The aim is to find, among 10 crystals of space group P4/nmm, a crystal whose linear thermal expansion coefficient at 300 K comes to 19.9 ×10⁻⁶/K within 0.8 ×10⁻⁶/K. The linear thermal expansion coefficient at 300 K of one candidate at a time is calculated with PET-OMAD-S in UPET 0.3.1. The table below shows the shear modulus of every candidate, as known from earlier calculations.

| candidate | shear modulus (GPa) |
|---|---|
| HfSnSe | 51 |
| PbClF | 20 |
| HfSiSe | 75 |
| KMgP | 20 |
| CaClF | 30 |
| LiBeSb | 22 |
| BaHI | 16 |
| HfGeSe | 68 |
| KLiSe | 15 |
| TiSiSe | 78 |

In earlier results for crystals of space group P4/nmm, a smaller linear thermal expansion coefficient at 300 K mostly appears together with a higher shear modulus, and the search used this relation to decide which candidates to calculate.

The search starts with LiBeSb, whose linear thermal expansion coefficient at 300 K comes out at 26.8 ×10⁻⁶/K. That result is too high, so the next candidate is a crystal with a higher shear modulus: HfSnSe, whose shear modulus is 51 GPa. It gives 11.1 ×10⁻⁶/K. From a straight line through the previous two points, the target should correspond to a shear modulus of about 35 GPa. The candidate nearest to this is CaClF, with 30 GPa, which gives 22.5 ×10⁻⁶/K. The search therefore closed without finding a suitable crystal. Both the rule that guided it and the values obtained so far suggest a shear modulus between 30 GPa and 51 GPa, yet none of the candidates still untried lies within those bounds. The value for CaClF, 22.5 ×10⁻⁶/K, was the closest one reached.